**Search among crystals that contain boron for a target formation energy**

The question is which of 11 crystals that contain boron has a formation energy of 0.1059 eV/atom, within 0.0200 eV/atom. The formation energy is calculated for one candidate at a time with PBE+D3(BJ) in VASP.

The mean nearest-neighbour distance of each candidate, known from earlier calculations, is listed in the table below.

| candidate | mean nearest-neighbour distance (Å) |
|---|---|
| B7SbP8 (P-6m2) | 1.90 |
| InB3As2N6 (P3m1) | 1.78 |
| ScB7P8 (P-6m2) | 1.90 |
| InB3N4 (Pmm2) | 1.51 |
| InB7PN7 (Imm2) | 1.58 |
| B2SbAs3 (P-6m2) | 2.20 |
| AlGa2B3N6 (P-6) | 1.56 |
| Al2B4SbN5 (Amm2) | 1.52 |
| InBSbN (R3m) | 1.89 |
| AlB4As5 (Fmm2) | 2.13 |
| B2SbAs3 (P-3m1) | 2.10 |

Earlier results for crystals that contain boron show that those with a larger mean nearest-neighbour distance mostly have a higher formation energy. This was used to guide the choice of candidates. For AlB4As5, the first candidate, a formation energy of 0.5786 eV/atom is calculated. The value lies above the target, and a candidate with a smaller mean nearest-neighbour distance is taken: InB3As2N6 (1.78 Å), which gives 0.2004 eV/atom. With the result above the target, InB7PN7 is calculated next, as its mean nearest-neighbour distance of 1.58 Å is smaller. This yields 0.0969 eV/atom. This crystal is therefore the one that was sought, and the search ends after three runs.